At which shear strain between [100] and [001] does the band gap of Si9C (I-4) reach 0.60 eV, within 0.02 eV? This is determined here through r2SCAN calculations in VASP 6.6.1. Results can be obtained at 0, +1.5, +3 and +4.5 %. Intermediate or additional settings are not available.

The run at +3 % returns 0.76 eV.

Since the value is too high and the direction is not yet known, +4.5 % is tried next. The result is 0.59 eV.

At +4.5 %, the result of 0.59 eV lies within the tolerance, and the search ends after two runs.

By interpolation, a value of precisely 0.60 eV corresponds to roughly +4.41 %.